**Tuning the elastic constant C12 of Ga2CdS4 (I-4) by pressure**

Target: an elastic constant C12 of 38 GPa for Ga2CdS4 (I-4), within 1 GPa. Variable: pressure. Method: PBEsol in VASP 6.6.1. The calculations can be done at 0, 1.5, 3 and 6 GPa and at no other setting.

Start at 6 GPa. Result: 49 GPa. A value that is too high at an end setting leaves one direction open. The search takes that direction. 1.5 GPa gives 32 GPa. Draw a straight line through the last two results. It meets the target at roughly 3.1 GPa. Next run: 3 GPa, giving 38 GPa. This lies within the tolerance. The search ends.

All runs are collected below. They appear in the order in which they were made.

| pressure (GPa) | C12 (GPa) |
|---|---|
| 6 | 49 |
| 1.5 | 32 |
| 3 | 38 |